The question is which strain along [001] under uniaxial stress brings the volume per atom of GeSn5N8 (F-43m) to 12.90 Å³, within 0.02 Å³. It is answered by PET-OMat-S calculations carried out with UPET 0.3.1. Runs are available at -3, -1.5, 0, +1.5 and +3 % and at no intermediate or further settings.

The first run, at +3 %, gives 13.22 Å³.

So far the result is too high. From physics, stretching a crystal usually gives it more volume. Accordingly, +1.5 % was run next, and it gave 13.13 Å³.

The straight line through the two most recent results crosses the target at about -2.3 %. At -3 %, the nearest setting available, the result is 12.91 Å³.

Since this is close enough to 12.90 Å³, the search is complete.